**Screening crystals that contain tellurium for a target band gap**

Among 12 crystals that contain tellurium, the one with a band gap of 2.0 eV, within 0.1 eV, was sought by calculating one candidate after another with HSE12 in VASP 6.6.1. The calculations start from structures that had already been relaxed with r2SCAN.

For every candidate, the table below gives the mean atomic mass, which was known beforehand.

```
candidate	mean atomic mass (u)
BeTe (zinc blende)	68.31
BeTe (NiAs type)	68.31
BiTe (rock salt)	168.29
ZrRuTe (half-Heusler)	106.63
Al4Cu4Te3SeS4 (P1)	59.51
BiTe (zinc blende)	168.29
Cu2HgGeTe2S2 (Fmm2)	89.95
TiRuTe (half-Heusler)	92.18
Al3GaTe2Se2S2 (P1)	62.79
Ga2TeSeS (Cc)	75.62
Cu2HgGeTe4 (I-42m)	113.84
Cu2HgGeTeS3 (Cm)	78.01
```

Since earlier results for crystals that contain tellurium mostly pair a higher mean atomic mass with a smaller band gap, candidates were chosen with this in mind.

The first calculation, for BiTe (rock salt), gives a band gap of 0.0 eV.

As the result falls short of the target, ZrRuTe, with a lower mean atomic mass of 106.63 u, is calculated next and gives 2.0 eV.

ZrRuTe meets the target with 2.0 eV, close to 2.0 eV, after two runs in all.